Which of 11 crystals of the CsCl type has a density of 13.5 g/cm³, within 0.3 g/cm³? To find out, the density is calculated for one candidate at a time with SevenNet-l3i5 in SevenNet. Below, the candidates are listed together with their mean atomic mass, which is already known.

| candidate | mean atomic mass (u) |
|---|---|
| LiPd | 57 |
| TiAl | 37 |
| BeNi | 34 |
| MnFe | 55 |
| WSi | 106 |
| YZn | 77 |
| HfCu | 121 |
| LuAu | 186 |
| AlIr | 110 |
| MnCd | 84 |
| NbW | 138 |

Since earlier results for crystals of the CsCl type show that a higher mean atomic mass mostly goes with a higher density, the mean atomic mass of each candidate serves as a guide in choosing which one to try.

For the first candidate, HfCu, the density is found to be 11.9 g/cm³. Since the value lies below the target, we turn to a crystal with a higher mean atomic mass, namely NbW with 138 u, and obtain 13.5 g/cm³. Because this result meets the target of 13.5 g/cm³ within the tolerance, this crystal is the one the search was after.